Goal: among 9 crystals that contain oxygen, find one whose electronic permittivity is 4.965 within 0.080. Calculations use AM05 in VASP 6.6.1, one crystal at a time. The table lists the band gap of each candidate from earlier calculations.

| candidate | band gap (eV) |
|---|---|
| SiO2 (Pa-3) | 4.5 |
| Be4Se3O (P-43m) | 1.5 |
| CaO (rock salt) | 3.6 |
| SrO (rock salt) | 3.2 |
| SrCaO2 (P4/mmm) | 3.3 |
| Li2O (antifluorite) | 4.9 |
| TiSiO4 (F-43m) | 4.1 |
| Ca2SiO4 (I4/mmm) | 4.3 |
| SrSiO3 (cubic perovskite) | 2.9 |

For crystals that contain oxygen, those with a larger band gap mostly have a lower electronic permittivity. We use this to choose the next candidate.

We calculate CaO first and get 3.843.

This is too low, so we pick a crystal with a smaller band gap: SrSiO3, at 2.9 eV. It gives 3.962.

Since the result is too low, the next candidate has a smaller band gap: Be4Se3O, at 1.5 eV, giving 6.121.

No crystal was found. The wanted band gap should fall between 1.5 eV and 2.9 eV, going by the results and the rule behind the search. None of the remaining candidates falls there. SrSiO3 came closest, with 3.962. The target was 4.965.